## Finding the share of Na replaced by K that gives Na2AlIn (I-4m2) the wanted density

At which share of Na replaced by K does the density of Na2AlIn (I-4m2) come to 3.254 g/cm³, within 0.020 g/cm³? Calculations with PET-MAD-S 1.6 in UPET answer this. Runs can only be set up at the following settings: 0, 25, 50, 75 and 100 %.

The first run, at 75 %, gives 3.154 g/cm³. At this point the result is too low, but one run cannot show the direction. A second run at 100 % yields 3.070 g/cm³. From a linear estimate based on the last two runs, the target lies near 45 %. The closest setting we can use is 50 %, giving 3.244 g/cm³. The target of 3.254 g/cm³ is now met within the tolerance, and the search is complete.

In the table that follows, the runs described above are given in the same order as they were run.

| share replaced (%) | density (g/cm³) |
|---|---|
| 75 | 3.154 |
| 100 | 3.070 |
| 50 | 3.244 |